This search concerns Ge2Sn2SeS3 (Pm) and its lattice parameter c. The target is 6.82 Å, with a tolerance of 0.02 Å. The setting to vary is the pressure, and the runs use PBEsol in VASP 6.6.1. The available settings are limited to 0, 2, 4 and 6 GPa.

The first setting tried is 6 GPa. The calculation gives 6.74 Å.

The current value is too low. From physics, pressure usually shortens the lattice parameters. The search therefore moves to 4 GPa. This run gives 6.81 Å. This is within the tolerance of the target. The search stops here.